The goal was to identify which of 16 crystals of three elements has an effective hole mass of 2.41 mₑ to within 0.10 mₑ. For this purpose, the effective hole mass was calculated with PBE in SIESTA 5.4.2, one candidate after another. The following table gives, for each candidate, the band gap known from earlier calculations.

| candidate | structure | band gap (eV) |
|---|---|---|
| GaBP2 | P-4m2 | 0.36 |
| Zn5HgTe6 | P3m1 | 0.51 |
| InTlS2 | R-3m | 0.56 |
| NaBiO2 | I4_1/amd | 1.06 |
| ZrGe3O8 | C222 | 1.86 |
| Li2SiO3 | Cmc2_1 | 5.02 |
| Zr2GeO6 | P-3m1 | 1.95 |
| YGa2N3 | Cm | 1.03 |
| Mg5SeS4 | R3m | 2.63 |
| HfSi4C5 | R3m | 1.12 |
| SrPbO2 | P4/mmm | 0.43 |
| ScB5N6 | P3m1 | 0.93 |
| Rb2MoO4 | spinel | 4.28 |
| AsPO4 | Cmcm | 1.30 |
| Zr2Si3C5 | R3m | 0.81 |
| Ga3AlAs4 | Pmm2 | 0.56 |

The choice of candidates was guided by earlier results for crystals of three elements, in which a larger band gap mostly goes together with a larger effective hole mass. We began with ScB5N6, for which the calculation yields 0.80 mₑ. As the value lies below the target, the search continued with Mg5SeS4, which has a larger band gap of 2.63 eV and gives 0.72 mₑ. Against the rule of thumb, Mg5SeS4 yields a value further from the target, so the band gap alone cannot account for the trend. We continued with the candidates still left. As the value lies below the target, the search continued with Li2SiO3, which has a larger band gap of 5.02 eV and gives 2.45 mₑ. Li2SiO3 meets the target with 2.45 mₑ, after three runs in total.